**Pressure as a means of setting the change in volume per atom of InPS4 (I-4)**

The following runs, performed with PBE in VASP 6.6.1, seek the pressure that brings the change in volume per atom of InPS4 (I-4) to −11.612 %, with a tolerance of 0.500 %. Calculations are available only at the following settings: 1, 2, 3 and 4 GPa.

At 1 GPa, the initial calculation yields −5.184 %.

At the extreme setting used first, the value was too high. This leaves only the settings on one side to be tried. The run at 2 GPa gives −8.939 %.

A straight line through the last two runs reaches the target at about 2.7 GPa. The nearest available setting is 3 GPa, which gives −11.892 %.

The deviation from the target is within the tolerance, and the search stops here.